The question is: what biaxial strain in the (001) plane brings the birefringence of LiInO2 (I4_1/amd) to -0.017, to within 0.002? The calculations use PBE in VASP 6.6.1. Only the following settings can be used in a run: -1.2, 0, +1.2 and +2.4 %.

We start at +2.4 %. The result is -0.028.

The result of the first run, made at the edge of the range of settings, was below the target. This leaves settings on one side only. Of these, +1.2 % is run next, with the result -0.016. The value is close enough to the target of -0.017, so no further run is needed.